We want to find the biaxial strain in the (001) plane at which CsF (rock salt) has a birefringence of 0.0209, give or take 0.0010. The runs use PBEsol in Quantum ESPRESSO. Calculations are possible at 0, +1.5, +3 and +4.5 %, and at no other settings.

Running at 0 % first, we obtain 0.0000.

With the first run at the end of the range already too low, every remaining candidate lies on one side. The workflow picks +1.5 % and obtains 0.0074.

The last two results, joined by a straight line, point to about +4.2 %. Running at the nearest available setting, +4.5 %, gives 0.0202.

The result falls within the tolerance, which completes the search.